Using the unnamed code at the HSE06 level, we search for the biaxial strain in the (100) plane that brings the volume per atom of InTe (I4/mcm) to 32.7 Å³ within 0.1 Å³. The accessible settings are limited to -2.4, -1.6, -0.8 and 0 %.

A first calculation at 0 % returns 33.0 Å³. The value so far is too high. Since stretching a crystal usually gives it more volume, the next run uses -1.6 % and gives 32.4 Å³. Following a straight line through the latest pair of runs points to roughly -0.80 %. The calculation at -0.8 % returns 32.7 Å³. The result agrees with the target of 32.7 Å³ within the tolerance, and the search is complete.